This section determines the share of Ge replaced by Ga at which TiWGe2 (Pmm2) attains a lattice parameter a of 3.081 Å, with a tolerance of 0.003 Å. All runs use PBEsol in GPAW. Runs are possible at 0, 6.25, 12.5 and 25 % and at no other setting.

The search starts at 25 %, where the value is 3.018 Å. With the first run at the edge of the range and its value too low, one side of the range is closed. The next run is at 12.5 %. Its value is 3.058 Å. A straight line through the last two runs reaches the target at about 5.3 %. The nearest available setting is 6.25 %, and it gives 3.069 Å. The value moved toward the target without reaching it. We therefore go on to 0 %, which yields 3.083 Å. This value is close enough to the target of 3.081 Å. No further run is needed. By interpolation, a value of precisely 3.081 Å corresponds to about 0.89 %.